### Finding the biaxial strain in the (001) plane that gives OsMo3 (Pm-3n) a chosen in-plane stress

We look for the biaxial strain in the (001) plane that gives OsMo3 (Pm-3n) an in-plane stress of -7.587 GPa, to within 1.000 GPa. Each run is a PBEsol calculation in the unnamed plane-wave code. We may pick from -2.4, -1.2, +1.2 and +2.4 %. No other setting can be run.

First try: -2.4 %. This gives -15.860 GPa. Our value is too low. Because more stretching needs more tensile stress, the search moves toward -1.2 %. That run gives -7.638 GPa. This is within the tolerance. The search ends.